Which of these 10 sheets that contain sulfur comes to an electron affinity of 5.2 eV within 0.1 eV? Candidates are taken one at a time, with r2SCAN+D3(BJ) calculations in GPAW. These runs used structures relaxed previously with PBE+D3(BJ). The band gap of each candidate is known from earlier calculations:

| candidate | form | band gap (eV) |
|---|---|---|
| As2S3 | 2 layers | 2.2 |
| SnS2 | single layer | 1.9 |
| CaBiS2F | single layer | 1.0 |
| In2S3 | single layer | 1.4 |
| GeSnS4 | single layer | 1.2 |
| Sb2S3 | single layer | 1.0 |
| InS | turned 180°, S over S | 1.9 |
| Al2SeS | single layer | 2.4 |
| GeSnSe2S2 | 2 layers | 0.4 |
| GaS | parallel, S over S | 2.6 |

Previous results suggest that, for sheets that contain sulfur, the electron affinity is mostly smaller where the band gap is larger. Candidates are picked with this in mind.

Starting with GeSnS4: 5.6 eV. That is too high, so a crystal with a larger band gap is next: SnS2, whose band gap is 1.9 eV. It gives 5.2 eV. That is the one. Two runs in all.